## A target maximum atomic spin moment among films that contain platinum

One of 15 films that contain platinum is to be found whose maximum atomic spin moment is 1.829 μB, to within 0.100 μB. PBEsol calculations in GPAW treat one candidate at a time.

Earlier calculations give the density of states near the Fermi level of each candidate:

```
candidate       crystal structure                     film  DOS within 0.2 eV of the Fermi level (states/eV per atom)
Ni4Pt(100)                   C2/m                   10.8 Å                                                      1.650
Ni3Pd2Pt(100)                   –  13 Å, Pt at the surface                                                      1.677
Fe2Pt3Si(110)                   –  11 Å, Si at the surface                                                      0.564
CoNiPt2(110)                 Pmmm                    4.3 Å                                                      1.543
Fe2CoPt(001)                 Cmcm                    6.1 Å                                                      0.877
V2PtIr(110)                     –   8 Å, Pt at the surface                                                      1.284
MnFeCoPt(110)                P4mm                    4.0 Å                                                      0.651
Fe3Ni2Pt(100)                C2/m                   11.5 Å                                                      0.793
CoPt2Mo(110)                    –   8 Å, Mo at the surface                                                      1.000
Zr3TiZnPt(100)                  –  11 Å, Ti at the surface                                                      1.288
MnPt(101)                  P4/mmm                    8.9 Å                                                      0.601
Mn2PtIr(001)                 C2/m                    4.3 Å                                                      1.254
MnPtAs(110)          half-Heusler                    8.4 Å                                                      0.385
FeCoPt2(110)                 Pmmm                    4.3 Å                                                      1.074
PdPt3Ru(100)                    –   8 Å, Ru at the surface                                                      1.554
```

In earlier results for films that contain platinum, densities of states near the Fermi level and maximum atomic spin moments mostly move in opposite directions. A higher density of states near the Fermi level thus suggests a smaller maximum atomic spin moment. For Mn2PtIr(001), the first candidate, the maximum atomic spin moment is 3.369 μB. The result is above the target. A higher density of states near the Fermi level is needed, so Ni4Pt(100) (1.650 states/eV per atom) comes next and gives 0.794 μB. A straight line through the last two results puts the target at a density of states near the Fermi level of about 1.491 states/eV per atom. Of those left, CoNiPt2(110) (1.543 states/eV per atom) is nearest and gives 2.001 μB. By a straight line through the last two points, the target lies near a density of states near the Fermi level of 1.558 states/eV per atom. PdPt3Ru(100), with 1.554 states/eV per atom, comes closest and gives 0.818 μB. After four runs, the search ends without a match. The results so far and the rule that guided the search put the wanted density of states near the Fermi level between 1.543 states/eV per atom and 1.554 states/eV per atom, but no untried candidate falls in that range. The closest result was that of CoNiPt2(110), at 2.001 μB.